### Searching films with (100) faces for a given minimum direct gap

The aim is to find, among 9 films with (100) faces, one with a minimum direct gap of 1.75 eV (tolerance 0.06 eV). Each candidate is calculated in turn with PBEsol in the unnamed plane-wave code. The table lists the mean nearest-neighbour distance for each candidate, from previous calculations.

```
candidate,crystal structure,film,mean nearest-neighbour distance (Å)
Ba2Cu2O3(100),C2/m,6.5 Å,1.9623
AlAgHg2S4(100),I-42m,8.6 Å,2.3142
V2O5(100),Pmmn,3.5 Å,1.6680
Pb3O4(100),Pbam,17.0 Å,2.2282
In5Sb2P3(100),Imm2,8.6 Å,2.5852
BaSrCu2O3(100),–,"13 Å, Sr at the surface",1.9589
KAuS(100),Cmcm,9.4 Å,2.5857
ThSbTe(100),P4/nmm,8.8 Å,3.1143
SiGeN2O(100),P2_1,19.2 Å,1.6902
```

The choice is guided by earlier results for films with (100) faces, where a larger mean nearest-neighbour distance mostly came with a smaller minimum direct gap.

Starting with Ba2Cu2O3(100), the minimum direct gap comes out as 1.66 eV. Below target, so the next candidate has a smaller mean nearest-neighbour distance: BaSrCu2O3(100) at 1.9589 Å. It gives 1.78 eV. This crystal meets the target within the tolerance. Total: two runs.